Exercise: at which strain along [001] under uniaxial stress does the minimum direct gap of Al3GaAs2P2 (Pm) reach 1.20 eV, within 0.01 eV? We answer this with calculations using LDA in GPAW 26.7.0. All structures were first relaxed. This was done with PBEsol. The allowed settings are 0, +0.8, +1.6 and +2.4 %. We cannot run a calculation at any other setting.

Start with +1.6 %. The calculation returns 1.12 eV. We are too low, but one run cannot show the way. The next run is at +0.8 %. It gives 1.17 eV. By a linear estimate, the target is reached at about +0.32 %. We take 0 %, the nearest setting. The run gives 1.20 eV. The target of 1.20 eV is reached within the tolerance. The search ends after three runs.

For reference, the runs are listed below in the order in which they were made.

| strain (%) | minimum direct gap (eV) |
|---|---|
| 1.6 | 1.12 |
| 0.8 | 1.17 |
| 0 | 1.20 |